## Fermi velocity of PtSe2 (CdI2 type) as a function of biaxial strain in the (0001) plane

This record follows a search for the biaxial strain in the (0001) plane that brings the Fermi velocity of PtSe2 (CdI2 type) to 3.978 ×10⁵ m/s, within 0.030 ×10⁵ m/s. All runs used LDA in FLEUR MaX-R8.1. All crystal structures were first relaxed with r2SCAN+D3(BJ), and the calculations were then done on those structures. Calculations are available only at the following settings: 0, +0.75, +1.5 and +2.25 %.

The first run, at 0 %, gives 3.754 ×10⁵ m/s. The first run was made at an extreme setting, and the result was below the target. Only one side of the range is left to try. With +1.5 % the value is 4.157 ×10⁵ m/s.

A linear estimate from the last two runs puts the target near +0.83 %. We use the closest available setting, +0.75 %, and get 3.976 ×10⁵ m/s. With 3.976 ×10⁵ m/s at +0.75 %, the target of 3.978 ×10⁵ m/s is met, after three runs.